## Finding the biaxial strain in the (11-20) plane that gives Hf3Sn3N8 (R-3m) the wanted volume per atom

The question for Hf3Sn3N8 (R-3m) is at which biaxial strain in the (11-20) plane its volume per atom reaches 14.011 Å³, within 0.040 Å³. I am answering it with PBE calculations in CP2K 2026.2. My runs are restricted to -2, -1, 0, +1 and +2 %.

At -1 % I get 13.406 Å³.

The value so far was too low. Since stretching a crystal usually gives it more volume, I moved to +1 %, on the side this points to, and obtained 13.794 Å³.

From a straight line through the two most recent points, the target should be near +2.1 %. Running at +2 %, the closest available setting, gives 13.997 Å³.

This meets the target within the tolerance, so I concluded the search after three runs.